The task is to find, among 8 crystals that contain aluminium, one with an effective electron mass of 0.6 mₑ, within 0.1 mₑ. Candidates are calculated one by one with BLYP in VASP. The crystal structures were relaxed beforehand with PBEsol.

For each candidate, the minimum direct gap is known from earlier calculations. The table shows these values.

```
candidate	minimum direct gap (eV)
Y3AlO6 (R3)	4.9
ScZn2Al3O8 (R-3m)	3.9
Al5Ga2As7 (C2)	1.5
Al5AsP4 (R3m)	2.4
Zn2Al3InO8 (R-3m)	3.2
AlIn3O6 (R3)	2.1
AlInCdO4 (R3m)	1.3
Zn2Al3GaO8 (R-3m)	3.8
```

Earlier results for crystals that contain aluminium show that a larger minimum direct gap mostly goes with a larger effective electron mass. This guides the choice among these candidates.

1. For the first candidate, AlIn3O6, the effective electron mass is 0.2 mₑ.
2. Too low. Next comes Y3AlO6, whose minimum direct gap is larger at 4.9 eV. Its result is 0.7 mₑ.

This crystal is the one we were looking for. The search ends after two runs.